This page tracks a search for the biaxial strain in the (0001) plane that brings the in-plane stress of Zr10Al3Sb3 (P-62m) to 3.4 GPa within 0.7 GPa, with each run done in VASP at the PBE level. Only the settings -2.4, -1.2, +1.2 and +2.4 % are available for runs, so the search is limited to these.

At -1.2 %, the first calculation yields -3.4 GPa. Our current value is too low. Physics points the way here: more stretching needs more tensile stress. Following that, we moved to +1.2 % and obtained 3.1 GPa. The result is within the tolerance, which completes the search after two runs.